**Finding the biaxial strain in the (001) plane that gives CaLiSb (P4/nmm) a wanted density**

For CaLiSb (P4/nmm), we search for the biaxial strain in the (001) plane that yields a density of 3.79 g/cm³, allowing a deviation of 0.01 g/cm³. Each trial is a calculation with PBEsol in GPAW 26.7.0. For this question we are restricted to runs at 0, +1, +2 and +3 %.

The first run, at 0 %, gives 3.83 g/cm³. The result up to this point is too high. It is known that stretching a crystal usually lowers its density, so the setting has to be shifted accordingly, and with +2 % the calculation gives 3.76 g/cm³.

If the last two results are joined by a straight line, the target falls at about +1.1 %. The closest setting on offer is +1 %, which gives 3.80 g/cm³. The result is close enough to the target value of 3.79 g/cm³ to fall within the tolerance, and the search is complete after three runs.